The task: find one of 13 crystals of four elements whose Young's modulus is 175.09 GPa, within 10.00 GPa. We calculate candidates one by one with PBEsol in GPAW 26.7.0.

Here is the volume per atom of each candidate, as known from earlier calculations.

```
candidate,volume per atom (Å³)
Ti2Pt2SiGe (R3m),16.96
ZnSnAsP (P3m1),23.56
LuYOs4Si4 (Cmmm),16.24
TaWSi2Ge2 (P4/mmm),14.62
Mg4SiSnO8 (F-43m),10.45
TaWSi2Ge2 (P4mm),14.65
Sr3HfTi2O9 (P-3m1),12.52
LuInCuAu (F-43m),18.39
Li2GaInTe4 (I-4),30.95
SiGeSn2O8 (Imm2),10.41
Hf2SiGeO8 (P2/m),10.65
MgSc4ZnO8 (F-43m),11.80
Cs2CdPbBr6 (Fm-3m),36.39
```

We draw on earlier results for crystals of four elements. In these, a larger volume per atom mostly means a lower Young's modulus. That steers the choice. Candidate one is TaWSi2Ge2 (P4/mmm). The calculation gives 369.79 GPa. This is too high. So we pick a crystal with a larger volume per atom: Li2GaInTe4, with 30.95 Å³. It gives 29.57 GPa. The last two results give a linear estimate: a volume per atom of about 23.97 Å³. We take ZnSnAsP, at 23.56 Å³, as the nearest remaining candidate. It gives 80.78 GPa. Below the target. Next comes Ti2Pt2SiGe, with a smaller volume per atom of 16.96 Å³. It gives 181.87 GPa. Ti2Pt2SiGe meets the target with 181.87 GPa. The search takes four runs.